Which of these 12 crystals of space group P-6m2 has a shear modulus of 177.2 GPa, within 9.0 GPa? We find out by running r2SCAN in the unnamed code on one candidate at a time. Earlier calculations already give the mean nearest-neighbour distance of each candidate, so we list them here.

```
candidate  mean nearest-neighbour distance (Å)
InAg2Au                                   2.90
Ni2SeS                                    2.41
HfNbN2                                    2.23
W2MoC3                                    2.20
BaAlGa                                    2.94
HfNb3N4                                   2.21
Ta3VN4                                    2.18
W2SiGe                                    2.52
TaNbP2                                    2.54
ZrHfN2                                    2.27
Zr2TaNbN4                                 2.23
BaAlSi                                    2.86
```

For crystals of space group P-6m2, earlier results tell us something useful: when the mean nearest-neighbour distance is larger, the shear modulus is mostly lower. So we let the mean nearest-neighbour distance steer the search.

The first candidate is W2SiGe, which gives 117.7 GPa. That lands too low. We choose ZrHfN2, which has a smaller mean nearest-neighbour distance of 2.27 Å, and get 158.6 GPa. Too low. We move to a smaller mean nearest-neighbour distance and take HfNb3N4, whose mean nearest-neighbour distance is 2.21 Å. It gives 196.6 GPa. The result is above the target, so we go for a larger mean nearest-neighbour distance. With HfNbN2, at 2.23 Å, we get 174.5 GPa. This crystal fits 177.2 GPa, and the search ends here after four runs.